**Adjustment of shear strain between [1-100] and [11-20] for a prescribed band gap of Y4Ti3SnO14 (R-3m)**

Sought: the shear strain between [1-100] and [11-20] that gives Y4Ti3SnO14 (R-3m) a band gap of 2.87 eV, within 0.01 eV. All runs were made with PBEsol in VASP. No settings other than 0, +1.5, +3 and +4.5 % were considered in the calculations.

First, a run at 0 % is performed, giving 3.02 eV. The extreme setting used first gave too high a value. Consequently, only the settings on one side were left to be tried, and the run with +1.5 % followed, yielding 2.99 eV. The last step was in the right direction but insufficient, so the search is continued at +4.5 %, where 2.87 eV is obtained. This value lies within the tolerance, so the search was concluded after three runs.